We want the density of InAuTeS (R3m) to be 7.191 g/cm³, give or take 0.030 g/cm³. The setting we change is the pressure. Each run is a PET-MAD-S 1.6 calculation in UPET. The calculations can be done at 0, 1.5, 3 and 4.5 GPa. No other settings are available.

At 0 GPa, the first run gives 6.954 g/cm³. With the value too low, we look to what we know: pressure raises the density. This points to 3 GPa, which gives 7.391 g/cm³. From the last two runs, a linear estimate puts the target at about 1.6 GPa. We take 1.5 GPa, the closest available. It gives 7.191 g/cm³. This is close enough to the target of 7.191 g/cm³, and we stop after three runs.